Calculations with PBEsol in Quantum ESPRESSO 7.5 are used to determine the pressure at which the mean nearest-neighbour distance of NaLaHf2O6 (P4/mmm) equals 2.1817 Å, within a tolerance of 0.0020 Å. The setup permits calculations at 0, 3, 6 and 9 GPa, and no other values can be chosen.

The run at 0 GPa serves as a starting point and gives 2.1946 Å. Because the current value is too high and pressure usually brings the atoms closer together, the setting is moved accordingly. The run at 3 GPa gives 2.1824 Å. With this value the target of 2.1817 Å is met within the tolerance, and the search is finished.